Calculations with PBEsol in VASP are used to find the pressure at which the lattice parameter a of SrCl2 (fluorite) comes to 6.698 Å, allowing a deviation of 0.010 Å. The available settings are restricted to 0, 1.5, 3 and 4.5 GPa, and no intermediate values can be computed.

The first run, at 0 GPa, gives 6.914 Å. The next run uses 1.5 GPa and gives 6.831 Å. This setting was chosen because the value so far was too high, and pressure usually shortens the lattice parameters. According to a straight line through the last two points, the target lies at about 3.9 GPa. Of the available settings, 4.5 GPa is nearest. It yields 6.699 Å. The result is thus close enough to the target, and the search is complete after three runs.